**Finding a crystal with a given formation energy among crystals that contain aluminium**

There are 15 crystals that contain aluminium to choose from. The aim is a formation energy of −1.0949 eV/atom, within 0.1000 eV/atom. Candidates are calculated one after the other with r2SCAN in VASP 6.6.1. We begin with known results. Earlier calculations provide the mean nearest-neighbour distance of each candidate, as listed below.

```
candidate       structure  mean nearest-neighbour distance (Å)
AlGa5As4P2           Pmm2                               2.4131
Al3Co4SiGe4         I-42m                               2.3861
AlInPt       half-Heusler                               2.6754
Al6SbAs3P2             Cm                               2.4277
Ti2Al3               R-3m                               2.7957
SrAl2PbO6             R32                               1.9817
AlGaIn3Sb5             Pm                               2.7252
Sc3AlGaN5              Cm                               2.1211
Zn3Al          Cu3Au type                               2.7615
AlGeAsSe           P4/mmm                               2.6911
Sc2AlB5N8              Cm                               1.5661
Al3SbAsP             P3m1                               2.4544
Al5InN6              P2/m                               2.0322
LaAlO3               Imma                               2.0196
YScAl2N4             R-3m                               2.1599
```

We draw on earlier results for crystals that contain aluminium. In these, a larger mean nearest-neighbour distance usually comes with a higher formation energy. The search is guided accordingly.

The first candidate is SrAl2PbO6. Its formation energy comes out as −2.5691 eV/atom. This is too low. The next candidate should have a larger mean nearest-neighbour distance. We take Al3SbAsP, with a mean nearest-neighbour distance of 2.4544 Å. It gives −0.4785 eV/atom. On a linear estimate, the target corresponds to a mean nearest-neighbour distance of about 2.3150 Å. The nearest remaining candidate is Al3Co4SiGe4, with a mean nearest-neighbour distance of 2.3861 Å. It yields −0.1847 eV/atom. The result for Al3Co4SiGe4 moved away from the target, against the rule of thumb. The mean nearest-neighbour distance is not all that counts. The search continues. Since the value is too high, Al5InN6 is tried next because of its smaller mean nearest-neighbour distance of 2.0322 Å. Its result is −1.1271 eV/atom. This crystal meets the requirement, and the search ends.